### Finding a target effective hole mass among crystals of three elements

Goal: which of 10 crystals of three elements has an effective hole mass of 1.61 mₑ, within 0.09 mₑ? Effective hole mass calculated one candidate at a time, with RPBE in SIESTA 5.4.2. Before these runs, all structures were relaxed with PBEsol. The table lists the band gap for each candidate. These values come from earlier calculations.

| candidate | band gap (eV) |
|---|---|
| SrTiO3 (P6_3/mmc) | 1.86 |
| Ga5SbP4 (I-4) | 1.51 |
| SrHfO3 (P6_3/mmc) | 3.79 |
| Cd3Se2S (Imm2) | 1.05 |
| SiGeO4 (I4_1md) | 2.99 |
| Sc3InO6 (Cm) | 3.64 |
| Si4PbC5 (P3m1) | 0.50 |
| CrAuO2 (C2/m) | 0.79 |
| Si3GeO8 (C2) | 4.85 |
| SrZrO3 (P6_3/mmc) | 3.39 |

Earlier results on crystals of three elements: band gap and effective hole mass mostly rise together. A larger band gap usually means a larger effective hole mass. This guides which candidate to try.

First candidate: Cd3Se2S. Effective hole mass: 0.25 mₑ. Under target, so larger band gap next. Candidate SrZrO3, band gap 3.39 eV. Result: 1.62 mₑ. So this crystal meets the target of 1.61 mₑ. Search finished after two runs.